Runs with PBE in VASP 6.6.1 are used to find the thickness of a film with (110) faces at which AlAs (zinc blende) reaches a minimum direct gap of 1.60 eV. A deviation of up to 0.01 eV is accepted. Calculations are available only at 4.1, 8.1, 12.2 and 16.2 Å.

A first calculation at 8.1 Å yields 1.67 eV.
The result is too high. A single run cannot show the direction. The next run is at 4.1 Å, and it gives 2.12 eV.
The value moved away from the target. So the search turns to 12.2 Å, on the other side. The value there is 1.62 eV.
The direction is right, the step too short. The next setting is 16.2 Å. It yields 1.60 eV.
The tolerance is met. The search took four runs in total.